This section finds the biaxial strain in the (001) plane giving MgS (rock salt) a volume per atom of 17.575 Å³, within 0.040 Å³, using PBEsol calculations in VASP 6.6.1. The data set contains runs at -1.5, -0.75, 0, +0.75 and +1.5 % and at no other settings.

At 0 %, the first calculation yields 17.358 Å³. +0.75 % is chosen next. The value so far is too low, and stretching a crystal usually gives it more volume. The run with +0.75 % gives 17.549 Å³. The result matches 17.575 Å³ within the tolerance. The search ends after two runs.